## Biaxial strain in the (001) plane needed for a chosen mean nearest-neighbour distance in CoNi3Si2Ge2 (Pm)

This search finds the biaxial strain in the (001) plane for which the mean nearest-neighbour distance of CoNi3Si2Ge2 (Pm) equals 2.299 Å within 0.002 Å. Calculations: PBEsol, VASP. The search is limited to -1.2, 0, +1.2 and +2.4 %. Runs at other settings are not possible.

A first calculation at 0 % returns 2.288 Å. Because stretching a crystal usually moves its atoms apart, a result that is too low calls for a move toward +2.4 %. That run gives 2.304 Å.

A linear estimate from the last two runs points to about +1.7 %. We run the nearest setting, +1.2 %, and get 2.296 Å. The search ends without a match. The target of 2.299 Å falls between the results for +1.2 % and +2.4 %, but both miss the tolerance. +1.2 % comes closest, at 2.296 Å. Linear interpolation gives about +1.7 % for the target.